For ZrTi3Si4 (Pm), the aim was to find the pressure at which the density came to 4.756 g/cm³, to within 0.010 g/cm³. This was done by calculations with r2SCAN, using VASP 6.6.1. Only the settings 0, 2, 4 and 8 GPa were open to calculation.

The search began at 8 GPa, where the value came out at 4.865 g/cm³. The value obtained so far was too high. Since pressure raises the density, the next run used 4 GPa, which gave 4.755 g/cm³. The result was therefore close enough to the target of 4.756 g/cm³, and no further runs were made.